# Finding the biaxial strain in the (0001) plane that gives GaBAsN (P-6m2) the wanted volume per atom

The question is at which biaxial strain in the (0001) plane the volume per atom of GaBAsN (P-6m2) reaches 15.94 Å³, within 0.03 Å³. We answer it with rev-vdW-DF2 calculations in Quantum ESPRESSO 7.5. The set of possible runs is limited to -1, -0.5, 0, +0.5 and +1 %.

Starting at +0.5 %, the result is 16.40 Å³.

The value so far is too high. We know that stretching a crystal usually gives it more volume, so the next setting should lie on the side that corrects this. That points to -0.5 %, which gives 16.11 Å³.

A linear estimate from the last two points puts the target near -1.09 %. So we go to -1 %, the closest available setting, and get 15.96 Å³.

This is close enough to the target of 15.94 Å³, and we can stop.